## Search over strain along [010] under uniaxial stress for a set minimum direct gap in SiO2 (C222_1)

Runs with PBEsol in the unnamed code are used to pin down the strain along [010] under uniaxial stress at which the minimum direct gap of SiO2 (C222_1) equals 5.615 eV, to within 0.004 eV. We can run at 0, +1.5, +3 and +4.5 % and at no other settings.

First run at +3 %: 5.576 eV. The value is below the target. With only one point the direction is unknown, so we try +4.5 %, which gives 5.536 eV. The last two runs, joined by a straight line, point to roughly +1.5 %. Running at +1.5 %, the nearest available, gives 5.595 eV. On a straight line through the last two results, the target would lie at about +0.5 %. The nearest setting to hand is 0 %. It gives 5.617 eV. This meets the target of 5.615 eV to within the tolerance, and the search ends.